Which of 9 crystals of space group P-4m2 has an elastic constant C33 of 176.65 GPa, within a tolerance of 20.00 GPa? To answer this, the elastic constant C33 of individual candidates is calculated in turn with PET-OMat-S in UPET 0.3.1.

The mean nearest-neighbour distance of each candidate is known from earlier calculations and is listed in the following table.

```
candidate,mean nearest-neighbour distance (Å)
SiC3,1.6992
Cd3Cu7Ag2,2.7127
LiNd2AgSb4,3.0091
Cu7Ag2Pt3,2.6394
Li2Co3Ni3C2,2.0127
Hf4TiSi2GeO16,1.7811
AlPtW6,2.5747
GeSn2C,2.3817
In4SbP2N,2.4934
```

For crystals of space group P-4m2, previous results suggest that the mean nearest-neighbour distance and the elastic constant C33 tend to move in opposite directions: those with a larger mean nearest-neighbour distance mostly have a lower elastic constant C33. This serves as a guide in the present search.

Starting with In4SbP2N, the calculated elastic constant C33 is 77.57 GPa.

The result is below the target, which points to a crystal with a smaller mean nearest-neighbour distance. For GeSn2C, with a mean nearest-neighbour distance of 2.3817 Å, the value obtained is 91.49 GPa.

To raise the result, a candidate with a smaller mean nearest-neighbour distance is selected, namely Li2Co3Ni3C2 (2.0127 Å). It yields 354.64 GPa.

Judging from the results and the rule that guided the search, the wanted crystal should have a mean nearest-neighbour distance between 2.0127 Å and 2.3817 Å. Since no untried candidate falls in this range, the search stops at this point. In all, three runs were made. The closest was GeSn2C, at 91.49 GPa, compared with a target of 176.65 GPa.